Search for the biaxial strain in the (001) plane that gives AlGa2As2P (Cm) a target minimum direct gap

The question is at which biaxial strain in the (001) plane the minimum direct gap of AlGa2As2P (Cm) reaches 1.46 eV, within 0.02 eV. Calculations with PBE in GPAW 26.7.0 answer it. Before these calculations, all structures were relaxed with PBEsol. No runs can be made at settings other than -2, -1, 0, +1 and +2 %.

At 0 %, the first run gives 1.37 eV. The value is too low. A single run cannot show the direction. So a second run is made at -1 %, giving 1.43 eV. The result moved toward the target but did not reach it. So the search continues to -2 %. It gives 1.47 eV. The tolerance is met. The search concludes with three runs in total. Interpolation between the runs places the exact value of 1.46 eV at about -1.75 %.